Among 13 crystals that contain aluminium, a crystal is sought whose shear modulus equals 66.24 GPa to within 4.00 GPa. Candidates are calculated one after the other with PET-OMat-S in UPET.

Values of the formation energy, known from earlier calculations, are tabulated below for all candidates.

\begin{tabular}{lrr}
\hline
candidate & structure & formation energy (eV/atom) \\
\hline
Zr3Hf3AlSn & R-3 & -0.242 \\
Al5GaSb4AsP & Pm & -0.242 \\
Ti4Al4NiCu3 & Pm & -0.355 \\
Al6Pt6W & Cm & -0.635 \\
Ta3Al3C5 & P6\_3/mmc & -0.331 \\
Al2CoCu & Cmme & -0.382 \\
Al6NiRu & P-6m2 & -0.432 \\
Al4NiCu3 & R3 & -0.298 \\
Al2Ga4As5N & Pm & -0.346 \\
AlGa2In3N6 & Cm & -0.352 \\
Al2InB5N8 & I-4m2 & -0.631 \\
TiAlNi2 & Heusler & -0.627 \\
AlIn6Sb5As2 & R3m & -0.141 \\
\hline
\end{tabular}

In earlier results for crystals that contain aluminium, the formation energy and the shear modulus mostly move in opposite directions: a higher formation energy goes with a lower shear modulus. This is used to select candidates.

1. For Al6NiRu, the first candidate, the calculated shear modulus is 45.44 GPa.
2. Since the value is too low, a candidate with a lower formation energy follows, namely Al2InB5N8 with -0.631 eV/atom. The calculation gives 130.18 GPa.
3. As the value exceeds the target, the next candidate is chosen with a higher formation energy. This is TiAlNi2 (-0.627 eV/atom), which yields 61.07 GPa.

The search ends here without a match. Taken together with the guiding rule, the results so far place the formation energy of the wanted crystal between -0.631 eV/atom and -0.627 eV/atom, yet none of the untried candidates falls in this interval. The closest result, obtained after three runs, was that of TiAlNi2, at 61.07 GPa.